**Tuning the surface energy of WMoN2 (P3m1) by changing the thickness of a film with (11-20) faces**

Our goal was a surface energy of 1.76 J/m², within 0.01 J/m², for WMoN2 (P3m1). The question was which thickness of a film with (11-20) faces gave this, and we found out by calculation with LDA in the unnamed code. We could only run calculations at 4.3, 5.8, 7.2 and 8.7 Å, so we limited the search to these settings.

As a starting point we chose 7.2 Å. The result was 1.74 J/m².

The result was too low. With only one point we could not know which way to go, so a second run at 8.7 Å followed. It gave 1.69 J/m².

The last step went the wrong way, so we moved to the other side, to 4.3 Å. It gave 1.80 J/m².

Between 4.3 Å and 7.2 Å the value had crossed the target. A run at 5.8 Å, between the two, gave 1.76 J/m².

This was within the tolerance, so the search stopped here.

For reference, every run from the steps above is collected here in the order it was carried out.

```
thickness (Å),surface energy (J/m²)
7.2,1.74
8.7,1.69
4.3,1.80
5.8,1.76
```